For InP (zinc blende), we look for the biaxial strain in the (001) plane that brings the minimum direct gap to 1.08 eV, within 0.01 eV. The runs are done with HSE06 in PySCF. Before these calculations, all structures were relaxed with a different method, PBEsol. Runs can only be done at -2, -1, 0, +1 and +2 %. Nothing in between is available.

We start at -2 % and obtain 1.37 eV. With the first run at an extreme setting giving too high a value, there was only one way to go, and -1 % was run next, giving 1.36 eV. The target is still ahead in the same direction. At 0 %, the result is 1.34 eV. Right direction, but too short a step. The run at +1 %, further on, yields 1.21 eV. The linear estimate from the last two runs puts the target near +2.0 %. We run at +2 %, the closest setting, and obtain 1.09 eV. That is close enough to the target of 1.08 eV, so the search stops here after five runs.